**Finding the pressure that gives MgGe2PbN4 (Cm) a chosen band gap**

I looked for the pressure at which the band gap of MgGe2PbN4 (Cm) reaches 1.04 eV, within 0.01 eV, by calculating it with PBE+D3 in VASP. The structures used here are those obtained from an earlier relaxation with PBE. Only 0, 2.5, 5, 7.5 and 10 GPa can be used as settings.

The first run, at 7.5 GPa, gives 1.08 eV. The first result exceeds the target. To find out which way to go, I made a second run at 2.5 GPa and obtained 1.19 eV.

A linear estimate from the last two points gives about 9.3 GPa, so I chose the nearest available setting, 10 GPa. This yields 1.04 eV. The value is within the tolerance, so the search was complete after three runs.

Below, each run mentioned in the text appears in the order in which I performed it.

```
pressure (GPa)  band gap (eV)
7.5                      1.08
2.5                      1.19
10                       1.04
```